At which biaxial strain in the (001) plane does the strain normal to the plane of AlGaO3 (Cm) come to 1.0 %, within 0.1 %? This is answered with calculations in VASP 6.6.1, using PBEsol. Calculations are available only at -1.5, -0.75, +0.75 and +1.5 %.

The first run is at -0.75 %. It gives 0.5 %.
The last value was too low. It is known that a crystal that is stretched in a plane usually gets thinner across it. We therefore try -1.5 %. With this setting the result is 1.0 %.
This meets the target. At -1.5 %, the value is 1.0 %.